The effective hole mass of Rb2MoO4 (C2/m) should come to 4.272 mₑ, within 0.008 mₑ. I searched for the strain along [100] under uniaxial stress that does this, using PBE in SIESTA. We can only run it at 0, +1, +2 and +3 %.

At 0 %, the result was 4.118 mₑ. Since the first setting sits at the edge of the range and fell short, only one direction is open. I ran +2 % next. The result is 4.211 mₑ. Drawing a straight line through the last two points gives about +3.3 %. The closest I could run was +3 %, which gave 4.275 mₑ. This lies within the tolerance of the target. The search took three runs.